# Locating a prescribed volume per atom among crystals of space group Imm2 that contain molybdenum

Among 9 crystals of space group Imm2 that contain molybdenum, a crystal is sought whose volume per atom lies within 0.2 Å³ of 18.3 Å³. The volume per atom is obtained candidate by candidate from r2SCAN calculations in GPAW 26.7.0. The mean atomic mass of each candidate is already known and is listed in the following table.

```
candidate	mean atomic mass (u)
TiMoN2	43.0
Ti2WMoCN	66.9
Ti3MoN2	44.6
Pd3Rh5Mo	103.3
TiNbMo2	83.2
NbWMoSi6	60.1
ZrHfW2Mo2	138.2
Ti2Mo2CN	52.3
Ta2Mo2Si7Ge	68.6
```

Earlier results for crystals of space group Imm2 that contain molybdenum show that those with a higher mean atomic mass mostly have a larger volume per atom, and this guides the choice of candidates.

The search started from Pd3Rh5Mo, for which the calculated volume per atom is 14.4 Å³.

Because the result is too low, a candidate with a higher mean atomic mass followed, namely ZrHfW2Mo2 with 138.2 u. The calculated value is 18.2 Å³.

This crystal meets the requirement, and the search is accordingly closed.